## Mg2SiO4 (Pnma): finding the pressure that gives a chosen effective hole mass

The question here is at which pressure the effective hole mass of Mg2SiO4 (Pnma) reaches 2.129 mₑ, within 0.006 mₑ. We answer it with PBE calculations in VASP. The available settings for this search are 0, 2.5, 5 and 7.5 GPa, so the answer has to be taken from these alone.

At 0 GPa, the starting point, the result is 2.210 mₑ. Since the value from the first run is too high and that run already used the end of the range, every remaining candidate lies on one side. The next candidate, 5 GPa, gives 2.130 mₑ. The result is close enough to the target of 2.129 mₑ, and the search stops after two runs.